Which strain along [0001] under uniaxial stress brings the volume per atom of Ti12In2TlSn (P-6m2) to 18.06 Å³, within 0.01 Å³? Calculations with PET-MAD-S 1.6, carried out in UPET, settle this. The available runs are limited to 0, +0.75, +1.5 and +2.25 %.

The first run, at +1.5 %, gives 18.14 Å³. At this stage the value is too high. Because stretching a crystal usually gives it more volume, the search moves to +0.75 %. The result is 18.06 Å³. This meets the target of 18.06 Å³ within the tolerance. The search stops after two runs.